Question: which of 11 crystals of space group C2/c has a minimum direct gap of 0.596 eV, within 0.100 eV? We calculate the minimum direct gap with PBEsol in GPAW, one candidate at a time. Known volumes per atom of the candidates, from earlier calculations:

```
candidate  volume per atom (Å³)
Ta2O5                    11.998
Li7NbAs4                 18.435
Li7VAs4                  17.696
K2Sn2Se5                 29.593
SiGe2                    21.910
Li7TaAs4                 18.437
NaInSi2O6                11.771
MgSiO3                   10.920
NaSbS2                   22.950
SrC2S2N2                 18.504
LuTaO4                   11.736
```

Earlier results on crystals of space group C2/c link the two properties. Where the volume per atom is larger, the minimum direct gap is mostly smaller, and this guides which candidate to try.

Starting with Li7TaAs4, we get a minimum direct gap of 1.751 eV. Above target. Next is NaSbS2, with a larger volume per atom of 22.950 Å³. Result: 0.512 eV. This crystal meets the condition, and the search ends here.